**Selecting among crystals of four elements a crystal with a chosen bulk modulus**

Our question is which of 12 crystals of four elements has a bulk modulus equal to 129 GPa, within a tolerance of 6 GPa. We answer it by calculating one candidate at a time, with SevenNet-l3i5 in SevenNet 0.13.0.

We start from earlier calculations, which provide the mean nearest-neighbour distance of each candidate. The following table summarizes them.

```
candidate,mean nearest-neighbour distance (Å)
ZrHf2SnO8 (Pm),2.0665
Al2InSb2As (P3m1),2.6206
LuYZrTa (Pmm2),3.1019
Zr2SnPbO6 (P4/mmm),2.2742
GaIn3As2N2 (R3m),2.2802
Ni3RuSi3Ge (Pm),2.3409
CsRbClF (P4mm),2.9599
In3AgAs2Se2 (P-4m2),2.6704
Mg2HgTe2Se (P3m1),2.7335
La2AlRuO6 (R-3),2.0377
Sr2RuBiO6 (C2/m),2.1331
NaSr2AuO4 (P4/mmm),2.2301
```

Earlier results for crystals of four elements show that those with a larger mean nearest-neighbour distance mostly have a lower bulk modulus. We use this trend to guide our choice. A first calculation is made for Mg2HgTe2Se. The result is 35 GPa. The result falls short of the target. Following the rule of thumb, we move to a smaller mean nearest-neighbour distance and calculate Sr2RuBiO6, whose mean nearest-neighbour distance is 2.1331 Å. The result is 125 GPa. This crystal meets the target within the tolerance, which concludes the search.